### Searching crystals of space group Cmmm for a target net spin moment per atom

Using PBE in VASP 6.6.1, we calculate the net spin moment per atom of candidates from a set of 13 crystals of space group Cmmm, one at a time, until one lies within 0.1 μB of 1.7 μB. Before running these calculations, we relaxed all structures with PBEsol.

Here are the densities of states near the Fermi level of the candidates, all from earlier calculations.

```
candidate  DOS within 0.2 eV of the Fermi level (states/eV per atom)
Mn2Co2N                                                        0.697
Mn3Zn2Au                                                       0.827
Fe2Ni2O                                                        0.676
TaCrO4                                                         0.095
Fe7Co                                                          0.861
NbCrSe4                                                        0.523
NbCrS4                                                         0.476
Mn4Zn5Ni                                                       0.577
NaMnH4                                                         0.200
CoCu3                                                          0.679
Cr4CN3                                                         0.750
NbCrTe4                                                        0.674
Fe4Co3Ni                                                       1.002
```

Within crystals of space group Cmmm, earlier results link the two properties. Crystals with a higher density of states near the Fermi level mostly have a larger net spin moment per atom, and we pick the next candidate with this in mind.

1. For NbCrTe4, the first crystal we try, the result is 0.4 μB.
2. That is too low, so we move to a crystal with a higher density of states near the Fermi level: Fe4Co3Ni, at 1.002 states/eV per atom. It gives 2.1 μB.
3. The last two results give a linear estimate of about 0.925 states/eV per atom for the density of states near the Fermi level. Of the crystals still left, Fe7Co is closest at 0.861 states/eV per atom. Its result is 2.2 μB.
4. The result for Fe7Co breaks the rule of thumb, a reminder that the density of states near the Fermi level is not the only factor. The search continues. To bring the result down, we choose Fe2Ni2O, whose density of states near the Fermi level of 0.676 states/eV per atom is lower. Its result is 1.5 μB.
5. From a straight line through the last two results, the target should sit at a density of states near the Fermi level of about 0.729 states/eV per atom. Cr4CN3, with 0.750 states/eV per atom, is the nearest remaining candidate and gives 0.8 μB.
6. The result for Cr4CN3 breaks the rule of thumb, a reminder that the density of states near the Fermi level is not the only factor. The search continues. To bring the result up, we choose Mn3Zn2Au, whose density of states near the Fermi level of 0.827 states/eV per atom is higher. Its result is 1.6 μB.

That matches the target within the tolerance, and the search ends with this crystal.